Screening crystals that contain magnesium for a chosen maximum zone-centre phonon frequency without LO shift

Which of 10 crystals that contain magnesium has a maximum zone-centre phonon frequency without LO shift of 711 cm⁻¹, within 20 cm⁻¹? We calculate the maximum zone-centre phonon frequency without LO shift one candidate at a time with r2SCAN in the unnamed plane-wave code. For each candidate, the volume per atom is known from earlier calculations:

\begin{tabular}{lr}
\hline
candidate & volume per atom (Å³) \\
\hline
MgRu (WC type) & 15.13 \\
Mg2Si (antifluorite) & 21.22 \\
MgGe2TeO6 (Fm-3m) & 11.78 \\
BaMgSO (Cmcm) & 20.46 \\
Mg3Zn2Hg3Se8 (Cmm2) & 26.50 \\
MgTiO3 (R-3) & 10.23 \\
Mg2SnS3 (Immm) & 20.25 \\
MgCu2SnS4 (I-42m) & 20.61 \\
MgSiN2 (P3m1) & 10.81 \\
Mg2GaIn3O8 (R-3m) & 12.18 \\
\hline
\end{tabular}

Earlier results for crystals that contain magnesium show that a larger volume per atom mostly goes with a lower maximum zone-centre phonon frequency without LO shift. This guides the choice.

The search begins with Mg2Si. The result is 285 cm⁻¹. Since the result is too low, the next candidate has a smaller volume per atom: Mg2GaIn3O8, at 12.18 Å³, giving 627 cm⁻¹. The value is below the target. We move to a smaller volume per atom and try MgTiO3 (10.23 Å³), which gives 717 cm⁻¹. This crystal is the one we were looking for.